The task is to find the biaxial strain in the (001) plane at which the volume per atom of Zn2Si (antifluorite) reaches 16.14 Å³, within 0.02 Å³. This is answered by calculations with PBEsol in GPAW. Runs are possible at -2, -1, 0, +1 and +2 %, and at no intermediate or other setting.

Starting at -1 %, the calculation gives 16.24 Å³. It is known that stretching a crystal usually gives it more volume. As the value so far is too high, the next setting lies on the side this indicates, and the run at -2 % gives 16.13 Å³. This result is acceptable within the tolerance, which ends the search.